At which pressure does the mean nearest-neighbour distance of Ni2CuSn (Amm2) come to 2.5499 Å, within 0.0010 Å? I used CHGNet 0.3.0 calculations in the chgnet package to find out. Only the settings 0, 1.5, 3, 4.5 and 6 GPa are open to calculation here.

My first run was at 0 GPa, and the result is 2.5695 Å. The current value is too high. From physics, pressure usually brings the atoms closer together. The next setting is therefore 3 GPa, and there the value is 2.5525 Å. The change went the right way but fell short. Going further, to 6 GPa, gives 2.5378 Å. Since the target falls between the results at 3 GPa and 6 GPa, the next run was at 4.5 GPa, between the two. The result is 2.5455 Å. The search ends here without a match. 3 GPa and 4.5 GPa are neighbours among the available settings, and 2.5499 Å lies between their results. Neither result is within the tolerance. Of the two, 3 GPa comes closest with 2.5525 Å. A linear interpolation places the target at about 3.6 GPa.